Ba2TiSnO6 (Pmm2): finding the biaxial strain in the (100) plane that gives a target minimum direct gap

The aim is to find the biaxial strain in the (100) plane at which the minimum direct gap of Ba2TiSnO6 (Pmm2) reaches 4.44 eV, within 0.04 eV. Calculations with GLLB-SC in GPAW 26.7.0 are used to answer this. The calculations start from structures that had previously been relaxed with PBE. Only the settings -2.4, -1.2, 0, +1.2 and +2.4 % were available for the runs.

At 0 %, the first calculation gives a value of 4.06 eV. To learn which way the value moves, a second run is made at -1.2 %, since the result so far is too low. This run gives 4.25 eV. A linear estimate from the last two results places the target near -2.4 %, so the next run is at -2.4 %, the closest available setting. It yields 4.44 eV. That value is close enough to the target of 4.44 eV, and no further runs are needed.